Finding the biaxial strain in the (0001) plane that gives InBSbP (R3m) a chosen Young's modulus

For InBSbP (R3m), which biaxial strain in the (0001) plane gives a Young's modulus of 121 GPa, within 1 GPa? We answer this with calculations in Quantum ESPRESSO 7.5, using PBEsol. Calculations can be run only at the following settings: -1.5, 0, +1.5 and +3 %.

A first calculation at 0 % yields 116 GPa. The value is too low. A single run cannot tell us in which direction to move, so we try +3 % next, which gives 105 GPa. A straight line through the last two runs reaches the target at about -1.4 %. The nearest available setting is -1.5 %, which gives 121 GPa. That is close enough to the target to count, and the search ends here.